The task is to locate the share of In replaced by Ga at which InSbTe3 (single layer) reaches a mean nearest-neighbour distance of 2.893 Å, with a tolerance of 0.004 Å. Calculations were done with LDA in CP2K 2026.2. Only the following settings can be checked: 0, 33.3, 66.7 and 100 %.

Starting at 100 % yields 2.865 Å. Run one was made at the end of the range and returned too low a value. That leaves settings on one side only. 66.7 % comes next and gives 2.878 Å.

A straight line through the last two runs reaches the target at about 28 %. The nearest available setting is 33.3 %, which gives 2.895 Å. Since this is within tolerance, the search ends after three runs.